Task: determine the biaxial strain in the (0001) plane for which the density of W4Se5S3 (P3m1) equals 8.899 g/cm³ to within 0.030 g/cm³, using PET-MAD-S 1.6+D3(BJ) calculations in UPET. The runs are restricted to -2, -1, 0, +1 and +2 %, and no other settings are available.

Run 1 at +1 %: 8.495 g/cm³.

The value so far is too low. Since stretching a crystal usually lowers its density, the next setting to try is 0 %, which gives 8.638 g/cm³.

Linearly, the target would lie at about -1.8 %. The closest setting available is -2 %. It gives 8.905 g/cm³.

This is within the tolerance of the target, so the search ends here.